The aim is a volume per atom of 8.15 Å³ (tolerance 0.01 Å³) for Al2O3 (corundum), to be reached by varying the uniaxial strain along x. Calculations use LDA in the unnamed code. Calculations are available only at -2.25, -1.5, -0.75 and 0 %.

A first calculation at 0 % returns 8.32 Å³.

The value obtained so far is too high. It is known that stretching a crystal usually gives it more volume, so the search moves to -0.75 % and obtains 8.26 Å³.

The last two results, joined by a straight line, meet the target at roughly -2.12 %. At -2.25 %, the nearest setting, the calculation yields 8.14 Å³.

This lies within the tolerance, and the search ends after three runs.